Which strain along [100] under uniaxial stress gives V2WO6 (P4_2/mnm) a uniaxial stress of 2.34 GPa, to within 0.20 GPa? This is determined by calculations with r2SCAN in the unnamed plane-wave code. The available settings are -1.5, -0.75, +0.75 and +1.5 %, and runs at any other setting are not possible.

At +0.75 %, the result is 1.16 GPa.

The current value is too low. Since more stretching needs more tensile stress, the next run uses +1.5 %, which gives 2.33 GPa.

This matches the target within tolerance. Two runs in total.